Among 11 crystals of space group Fm-3m, we look for one whose longitudinal speed of sound comes to 5.711 km/s within 0.100 km/s, calculating the longitudinal speed of sound with PET-OMat-S in UPET for one candidate after another. The candidates are listed below together with their mean atomic mass, which is known already.

```
candidate  mean atomic mass (u)
Ta8Si7C                     104
Ba2MnMoO6                    52
VAu7                        179
K2PtCl6                      54
Sr2FeOsO6                    52
Rb2TaCl6                     63
CoSnF6                       36
SrCaTi2O6                    32
Cs2PtCl6                     75
Na6MnCl8                     32
Rb2PtCl6                     64
```

Earlier results for crystals of space group Fm-3m show that those with a higher mean atomic mass mostly have a lower longitudinal speed of sound. This guides the choice among the candidates.

The search starts with K2PtCl6, and the result is 2.689 km/s. To raise the result, a crystal with a lower mean atomic mass is chosen, namely SrCaTi2O6 at 32 u, and it yields 8.377 km/s. The last two results, read as a straight line, place the target at a mean atomic mass of about 42 u. This points to CoSnF6, the nearest of the remaining candidates at 36 u, which gives 5.717 km/s. This meets the target 5.711 km/s within the tolerance, and the search among the crystals concludes after three runs.